The film height of ReMo3S8 (single layer) is to be brought to 3.20 Å, within 0.03 Å, by adjusting the share of Mo replaced by V. Each setting is calculated with rev-vdW-DF2 using CP2K. Calculations are available only at the following settings: 0, 33.3, 66.7 and 100 %.

Starting at 66.7 %, the result is 3.07 Å. Too low so far. To find out which way to move, a second run is made at 0 %, and it yields 3.30 Å. A straight line through the last two runs reaches the target at about 29 %. The nearest available setting is 33.3 %, which gives 3.15 Å. Between the adjacent settings 0 % and 33.3 % the result passes through the target of 3.20 Å, but neither value is within the tolerance, so no setting is found. Of the two, 33.3 % comes closest, at 3.15 Å. By linear interpolation the target corresponds to approximately 22 %.